**Matching a target transverse speed of sound within a set of crystals that contain lithium**

We have 12 crystals that contain lithium. We want one whose transverse speed of sound is 2.80 km/s, give or take 0.08 km/s. The transverse speed of sound comes from PBEsol calculations in GPAW 26.7.0, one crystal after another. Each candidate has a known mean atomic mass, as follows:

| candidate | mean atomic mass (u) |
|---|---|
| Ca2LiTl (Heusler) | 73 |
| Li2S (antifluorite) | 15 |
| LiAuS2 (Pnnm) | 67 |
| LiMg (CsCl type) | 16 |
| NaLiS2 (C2/m) | 24 |
| LiCdBi (half-Heusler) | 109 |
| Li2ZnSiS4 (I-4) | 29 |
| Li9Bi2Sb (Immm) | 50 |
| Li2AlPd (F-43m) | 37 |
| Li2AlInSe4 (I-4) | 59 |
| Li2MgPb (P6_3/mmc) | 61 |
| LiPt3 (Cu3Au type) | 148 |

Among crystals that contain lithium, earlier results link mean atomic mass and transverse speed of sound: those with a higher mean atomic mass mostly have a lower transverse speed of sound. This helps us pick.

The search begins with Li2MgPb, which gives 2.15 km/s. Too low. We move to a lower mean atomic mass and pick Li2AlPd, whose mean atomic mass is 37 u. This gives 2.79 km/s. So the search ends with this crystal, close enough to 2.80 km/s.